At what shear strain between [001] and [110] does the minimum direct gap of Cu3N (ReO3 type) reach 1.753 eV, within 0.020 eV? Calculations with PBEsol+U in the unnamed plane-wave code answer this. For this search, the available settings are 0, +1.8, +3.6 and +5.4 %. Values in between cannot be calculated.

The first run, at +1.8 %, gives 1.699 eV. That is too low. One run does not show which way to go. So a second run follows at +3.6 %. It gives 1.563 eV. This step made things worse. A run on the other side, at 0 %, gives 1.753 eV. It meets the tolerance. In total the search took three runs.